The task is to pick, from 13 crystals of space group Pc, one with a mean nearest-neighbour distance of 2.007 Å, allowing 0.030 Å either way. The mean nearest-neighbour distance of each candidate is calculated with SevenNet-l3i5 in SevenNet, one at a time.

To guide the search, we can use the mean atomic mass of each candidate, which is already known and given in the table.

| candidate | mean atomic mass (u) |
|---|---|
| TiSnS4 | 49.14 |
| ZrGeO4 | 37.98 |
| HfVSe4 | 90.89 |
| ZrWO4 | 56.51 |
| HfWO4 | 71.05 |
| MgZnPI | 61.89 |
| Nb2AsP | 72.93 |
| TiWO4 | 49.28 |
| VWO4 | 49.80 |
| ZrTiO4 | 33.85 |
| HfSiO4 | 45.10 |
| AlGa3Sb4 | 90.40 |
| HfNbO4 | 55.90 |

For crystals of space group Pc, earlier results show that the mean atomic mass and the mean nearest-neighbour distance mostly rise together, so that a higher mean atomic mass goes with a larger mean nearest-neighbour distance. We used this trend to pick the next candidate.

The first candidate is AlGa3Sb4, and its mean nearest-neighbour distance comes out as 2.676 Å. That is too high. The next candidate should have a lower mean atomic mass, so we choose VWO4, with 49.80 u, and obtain 2.025 Å. This crystal fulfils the target of 2.007 Å. It is the one we were looking for, found after two runs.